SnO2 (rutile): adjusting biaxial strain in the (110) plane to obtain a required minimum direct gap

At which biaxial strain in the (110) plane does the minimum direct gap of SnO2 (rutile) reach 0.31 eV, within 0.02 eV? This is determined here through LDA calculations in SIESTA 5.4.2. Results can be obtained at -0.75, 0, +0.75 and +1.5 %. Intermediate or additional settings are not available.

A first calculation is made at 0 %, with the result 0.61 eV. A second run is needed to find the direction, the first value being too high. It is made at +0.75 % and gives 0.46 eV. A straight line through the last two runs reaches the target at about +1.50 %. The nearest available setting, +1.5 %, gives 0.32 eV. The target is thereby reached within the tolerance, which ends the search after a total of three runs.